Calculations with LDA in Quantum ESPRESSO were used to determine the biaxial strain in its plane at which the band gap of MoSe2 (single layer) reaches 1.360 eV, within 0.010 eV. The crystal structures had been relaxed with r2SCAN before these calculations. No settings other than 0, +0.75, +1.5 and +2.25 % were considered in the calculations.

A first run is made at 0 %. It gives 1.433 eV. A value that was too high was obtained in the first run, which used one of the two extreme settings. The remaining candidates all lay on one side, and +1.5 % was taken next. The result was 1.293 eV. By a linear estimate from the last two runs, the target lies at about +0.78 %. The run is made at the nearest available setting, +0.75 %, and gives 1.361 eV. This value lies within the tolerance, so the search was concluded after three runs.